# Search among films that contain lead for a target electron affinity

Using PBE in VASP, we searched among 10 films that contain lead for one whose electron affinity is 3.278 eV, allowing a deviation of 0.040 eV, and calculated the candidates one by one. We took the crystal structures as relaxed earlier with PBEsol.

As a starting point, the band gap of each candidate, obtained in earlier calculations, is given in the table below.

```
candidate         crystal structure                    film  band gap (eV)
Pb4TeSe2S(100)                 C2/m                  21.3 Å            0.6
SrPbF4(110)                       –  8 Å, Pb at the surface            4.4
SnPbTeSe(11-20)                 R3m                   8.8 Å            0.7
GePbSeS(100)                 Pmn2_1                   8.0 Å            0.9
PbS2(100)                    I4/mcm                  12.1 Å            0.4
GePb2C(11-20)                   R3m                   4.0 Å            0.5
SnPbSeS(11-20)                  R3m                   8.4 Å            0.9
PbS(110)                  rock salt                   8.3 Å            1.3
Pb2SeS(11-20)                  R-3m                   8.5 Å            1.2
Pb5TeSeS3(11-20)                R3m                   8.6 Å            1.2
```

Within films that contain lead, earlier results show the band gap and the electron affinity moving in opposite directions for the most part, with a larger band gap mostly meaning a smaller electron affinity, and this informed the order of the search.

We began with Pb4TeSe2S(100) and obtained an electron affinity of 4.463 eV. The result was too high. We therefore chose a candidate with a larger band gap, PbS(110) with 1.3 eV, and obtained 3.257 eV. That matches the target of 3.278 eV, and the search was complete.